## Setting share of Sc replaced by In so that CuScO2 (R-3m) has the wanted band gap

Search over share of Sc replaced by In for CuScO2 (R-3m): the band gap should come to 0.402 eV within 0.090 eV. Calculations: PBEsol, VASP 6.6.1. Runs are limited to 0, 33.3, 66.7 and 100 %.

First run at 66.7 %: 1.091 eV. This is too high, but one point gives no direction. Trying 33.3 %, which gives 1.803 eV. The last two points put the target near 99 % on a straight line. Run at 100 %, the nearest available, gives 0.359 eV. This is within the tolerance, so the search ends.